# Finding the biaxial strain in the (10-10) plane that gives BaAu2 (P6/mmm) a chosen density

For BaAu2 (P6/mmm), we look for the biaxial strain in the (10-10) plane that gives a density of 10.87 g/cm³ (within 0.01 g/cm³). Calculations with PBEsol in the unnamed code will tell us. The answer must come from the settings we can actually run. Those are -1, -0.5, 0, +0.5 and +1 %, and only those.

We begin with a run at 0 %. It returns 10.82 g/cm³. Physics tells us that stretching a crystal usually lowers its density. The value is too low, so we step to -1 %. The result is 10.92 g/cm³.

A linear estimate from the last two runs puts the target near -0.50 %. We take the closest setting we have, -0.5 %. The result is 10.87 g/cm³. This is within the tolerance, and the search ends. In total we made three runs.